At which biaxial strain in the (001) plane does the density of states near the Fermi level of NiRuGe2 (P4/mmm) come to 0.621 states/eV per atom, within 0.004 states/eV per atom? Calculations with PBE in VASP 6.6.1 answer this. Only the settings -1.5, 0, +1.5 and +3 % are available for this search.

Starting at 0 %, the calculation gives 0.559 states/eV per atom.
The result lies below the target. A second run at +3 % shows the direction and gives 0.619 states/eV per atom.
This result is close enough to 0.621 states/eV per atom, and the search ends after two runs.